### Selection among crystals of space group P3m1 that contain nitrogen by minimum direct gap

From a set of 9 crystals of space group P3m1 that contain nitrogen, a crystal with a minimum direct gap of 1.619 eV is sought, with a tolerance of 0.090 eV. The minimum direct gap is computed for one candidate at a time using WC in Quantum ESPRESSO. Prior to these calculations, all structures were relaxed with PBE.

The table below gives the known mean atomic mass of every candidate.

```
candidate	mean atomic mass (u)
AlGaIn2N4	47.80
Y2AlGaN4	41.32
TiCdSbN	74.01
Y2Al3BN6	29.47
B2PN	16.65
AlGaBN3	24.92
AlInBN3	32.44
Sc2Al3BN6	22.14
ScAlN2	24.99
```

In earlier results for crystals of space group P3m1 that contain nitrogen, those with a higher mean atomic mass have mostly shown a smaller minimum direct gap. The search makes use of this relation when selecting candidates.

The first calculation is carried out for Sc2Al3BN6 and yields a minimum direct gap of 2.181 eV. This is too high, so a crystal with a higher mean atomic mass is chosen next: AlInBN3, with a mean atomic mass of 32.44 u. It gives 0.800 eV. From the last two results, a linear estimate indicates a mean atomic mass of approximately 26.33 u. The next candidate is therefore ScAlN2 (24.99 u), with the result 3.119 eV. A linear estimate from the two most recent results puts the target near a mean atomic mass of 29.81 u. The nearest remaining candidate is Y2Al3BN6 (29.47 u), which yields 1.680 eV. With this result the search is complete after four runs. The crystal matches 1.619 eV within the tolerance.